This section seeks, among 8 crystals of space group Ima2 that contain oxygen, one whose effective electron mass is 0.4 mₑ within 0.1 mₑ. Each candidate is calculated in turn with PBEsol in VASP 6.6.1. From earlier calculations, the band gap is available for every candidate. These values appear in the table that follows.

| candidate | band gap (eV) |
|---|---|
| GaBSeO2 | 0.854 |
| SiO2 | 5.696 |
| In2Pb2O5 | 1.144 |
| Ba2In2O5 | 0.962 |
| CO2 | 7.009 |
| TiSiO4 | 3.712 |
| NbAgSO2 | 1.073 |
| MgZn2CdO4 | 0.883 |

Earlier results for crystals of space group Ima2 that contain oxygen show that those with a larger band gap mostly have a larger effective electron mass. This guides the choice among the candidates. For NbAgSO2, the first candidate, the effective electron mass comes out as 1.6 mₑ. Since the value is too high, a crystal with a smaller band gap is chosen next. This is GaBSeO2, with 0.854 eV, and it gives 0.4 mₑ. This crystal is therefore the one that was sought.